Which of 12 point defects in crystals that contain germanium has a maximum gap near the Fermi level of 4.659 eV within 0.200 eV? To answer this, candidates were calculated one after another using r2SCAN as implemented in VASP 6.6.1. The table below gives the distance to the site's neighbours of each candidate, taken from earlier calculations.

| candidate | crystal structure | defect | mean distance to neighbours (Å) |
|---|---|---|---|
| ZrGeO4 | I4_1/a | 10% Si | 1.663 |
| Ge3N4 | Fd-3m | Au-doped, cell of 28 atoms | 2.112 |
| SiGeSn2O8 | Cmmm | In-doped, cell of 48 atoms | 2.126 |
| SiGe3O8 | P2/m | 12.5% Cl | 2.562 |
| TiSi2GeO8 | Immm | F-doped, cell of 36 atoms | 2.029 |
| Si2GeSnO8 | Pm | 12.5% F | 2.181 |
| Ge2SiN4 | P2_1/m | 12.5% O | 1.907 |
| Si2GeN4 | spinel | O-doped, cell of 28 atoms | 1.928 |
| Si5Ge6Sn | P3m1 | Al-doped, cell of 48 atoms | 2.451 |
| Si3GeO8 | Immm | Ga-doped, cell of 36 atoms | 1.919 |
| Ge4Te3Se | Cm | Sb-doped, cell of 24 atoms | 2.932 |
| SiGe4SnN8 | Pm | 12.5% S | 2.373 |

Previous results for point defects in crystals that contain germanium show a general tendency for the maximum gap near the Fermi level to be smaller when the distance to the site's neighbours is larger, and candidates were chosen with this in mind.

Starting with In-doped SiGeSn2O8, the calculated maximum gap near the Fermi level is 2.204 eV. The value lies below the target. The next candidate, ZrGeO4 with 10% Si, has a smaller distance to the site's neighbours of 1.663 Å and yields 4.550 eV. This is the crystal sought, identified after two runs.